### Target minimum direct gap within a set of crystals that contain oxygen

The aim is to find which of 10 crystals that contain oxygen has a minimum direct gap of 5.64 eV, to within 0.20 eV. The minimum direct gap is calculated for one candidate at a time with DSH in VASP 6.6.1. Each structure had already been relaxed with r2SCAN, and these calculations were performed on the resulting geometries. For each candidate, the mean atomic mass is available in advance, as follows.

| candidate | structure | mean atomic mass (u) |
|---|---|---|
| Ba2LuSbO6 | Fm-3m | 66.7 |
| KTaO3 | R-3 | 53.6 |
| HfSiO4 | I4_1/amd | 45.1 |
| PbTiO3 | P4mm | 60.6 |
| LiAlO2 | R-3m | 16.5 |
| Y2Si2O7 | C2/m | 31.5 |
| Ba2TiSnO6 | Fm-3m | 53.7 |
| Ba2TaBiO6 | R-3 | 76.1 |
| GeO2 | P1 | 34.9 |
| La2O3 | R-3c | 65.2 |

For crystals that contain oxygen, previous results indicate that the minimum direct gap is mostly smaller where the mean atomic mass is higher, and the search makes use of this.

1. A first calculation, for LiAlO2, returns 10.58 eV.
2. Since the result is above the target, PbTiO3 is chosen next for its higher mean atomic mass of 60.6 u. Its result is 4.30 eV.
3. A straight line through the two most recent results gives an estimated mean atomic mass of 51.2 u for the target. KTaO3, whose mean atomic mass of 53.6 u is the nearest available, gives 8.07 eV.
4. Drawing a straight line through the two latest results gives a mean atomic mass of about 58.1 u. Ba2TiSnO6, with 53.7 u, is the nearest of those remaining and gives 5.51 eV.

That matches the target of 5.64 eV to within tolerance, so this crystal is the one sought, found after four runs.